The search covers 11 films with (11-20) faces that contain phosphorus. The goal is an ionisation energy of 6.110 eV within 0.030 eV, calculated for each candidate in turn with HSE06 in VASP 6.6.1. A separate PBE relaxation fixed the crystal structures before this step. The following table shows, for each candidate, the band gap that earlier calculations report.

```
candidate	crystal structure	film	band gap (eV)
Al4GaP5(11-20)	R3m	3.9 Å	2.960
Al4AsP3(11-20)	R3m	5.9 Å	1.039
In4BiSbP2(11-20)	–	9 Å, Bi at the surface	1.359
GaInP2(11-20)	P3m1	4.0 Å	2.671
AlIn4As2P3(11-20)	R3m	6.3 Å	1.224
GaIn2As2P(11-20)	P3m1	6.3 Å	1.156
Al4SbAsP2(11-20)	R3m	4.1 Å	2.627
Al2Ga3P5(11-20)	R3m	7.8 Å	2.058
GaCuPCl(11-20)	R3m	7.7 Å	2.873
GaIn2SbP2(11-20)	P3m1	6.4 Å	1.058
In2SbP(11-20)	P3m1	6.7 Å	1.301
```

Past results for films with (11-20) faces that contain phosphorus guide the search. In these crystals a larger band gap mostly means a higher ionisation energy.

First you compute GaIn2SbP2(11-20) and get 5.400 eV. Since the value falls short of the target, Al4SbAsP2(11-20) comes next, with a larger band gap of 2.627 eV. It gives 6.106 eV. The value is close enough to 6.110 eV, so this crystal is the answer.